### GaAlN2 (P4/mmm): the biaxial strain in the (001) plane that gives the wanted minimum direct gap

Calculations with LDA in SIESTA 5.4.2 are used to find the biaxial strain in the (001) plane at which GaAlN2 (P4/mmm) has a minimum direct gap of 2.037 eV, to within 0.030 eV. Calculations are available for -1.6, -0.8, 0, +0.8 and +1.6 % only.

A first run at 0 % gives 2.220 eV. This is too high, and the direction of the required change is not known from one run, so a second run is made at +1.6 %. It gives 1.820 eV. The target is estimated at about +0.73 % by a straight line through the last two points. A run at +0.8 %, the nearest available setting, gives 2.016 eV. The target of 2.037 eV is met within the tolerance, and the search is stopped.